Finding the biaxial strain in the (001) plane that gives TaNbN2 (Imm2) the wanted in-plane stress

At which biaxial strain in the (001) plane does TaNbN2 (Imm2) have an in-plane stress of -30.0 GPa? We accept a deviation of 3.0 GPa. The calculations use PBEsol in Quantum ESPRESSO. Pick the setting from this list: -3, -1.5, +1.5 and +3 %. Other values cannot be run.

The search starts at +1.5 %, with a result of 11.9 GPa.

The current value is too high. Because more stretching needs more tensile stress, the next setting is -3 %. This run gives -28.7 GPa. This is close enough to -30.0 GPa. We stop after two runs.